This study searches among 14 crystals that contain gallium for one with a formation energy of -0.8923 eV/atom, to within 0.0800 eV/atom, calculating candidates one by one with MACE-MPA-0 in MACE 0.3.16.

For each candidate, the volume per atom has been computed before. The following table lists these values.

```
candidate           volume per atom (Å³)
AlGa3InSbAs4 (Cm)                  26.01
Ga2In3SbAs4 (Imm2)                 28.58
Ga3In2As5 (Imm2)                   26.11
Ga3BP2N2 (P-4m2)                   13.83
Ga5SbAs2N2 (P1)                    19.15
Ga2AsP (Pmc2_1)                    22.32
YSc2Ga3N6 (Pm)                     11.30
AlGa3Sb4 (P3m1)                    29.77
GaIn5As6 (Cm)                      28.73
GaInAu2S4 (I-4)                    23.24
AlGa2InO6 (R3)                     10.35
AlGa3O6 (R-3)                       9.65
LiGaAsI (R3m)                      27.63
YSc2GaN4 (P4mm)                    12.32
```

Previous work on crystals that contain gallium indicates that a larger volume per atom usually accompanies a higher formation energy. This relation helps decide which candidate to try next.

We begin with AlGa3Sb4, for which the calculation gives -0.1682 eV/atom.

Since the last result is too high, Ga2AsP is chosen next for its smaller volume per atom of 22.32 Å³. The calculation gives -0.3903 eV/atom.

The value is above the target. The next candidate therefore has a smaller volume per atom: Ga5SbAs2N2, at 19.15 Å³, gives -0.1467 eV/atom.

The result for Ga5SbAs2N2 moved away from the target, contrary to the rule of thumb, so the volume per atom is evidently not all that counts. The search continues. To bring the value down toward the target, we move to a smaller volume per atom with YSc2Ga3N6, whose volume per atom is 11.30 Å³. Its result is -0.9119 eV/atom.

This is the crystal the search was looking for, so no further candidates need to be checked.